**Search among crystals that contain germanium for a crystal with a given minimum direct gap**

This search looked for a crystal among 10 crystals that contain germanium whose minimum direct gap was 0.39 eV to within 0.03 eV. Each candidate was calculated separately with HSE03 in VASP 6.6.1. The crystal structures had been relaxed with rev-vdW-DF2 before these calculations.

For each candidate, the mean atomic mass was known beforehand:

| candidate | structure | mean atomic mass (u) |
|---|---|---|
| GeBi4Te7 | P-3m1 | 150.15 |
| GeSnBi2Te5 | R3m | 138.59 |
| Ge2Sb2Te5 | P-3m1 | 114.09 |
| Sc2Ge2Te5 | P-3m1 | 97.02 |
| GePbO2 | P4/nmm | 77.96 |
| GeBi2Te2Se2 | R3m | 129.10 |
| GeSb2Te3Se | R3m | 111.13 |
| Sc2Ge2Se5 | P-3m1 | 70.00 |
| GeSn3Se5S3 | P3m1 | 76.65 |
| Sc2Ge2S5 | P-3m1 | 43.94 |

The choice was guided by earlier results for crystals that contain germanium: in most of them, a higher mean atomic mass came with a smaller minimum direct gap.

Starting with GeSn3Se5S3, the result was 0.91 eV.

The value was too high. The search moved to a higher mean atomic mass with GeSb2Te3Se (111.13 u), which gave 0.59 eV.

A straight line through the last two results gave about 132.68 u for the mean atomic mass at the target. The candidate left closest to this was GeBi2Te2Se2, at 129.10 u, and it gave 0.48 eV.

A straight line through the last two results put the target at a mean atomic mass of about 143.80 u. Of the remaining candidates, GeSnBi2Te5 came nearest, with 138.59 u, and it gave 0.38 eV.

This crystal met the tolerance, and the search ended with it. In total, four runs were made.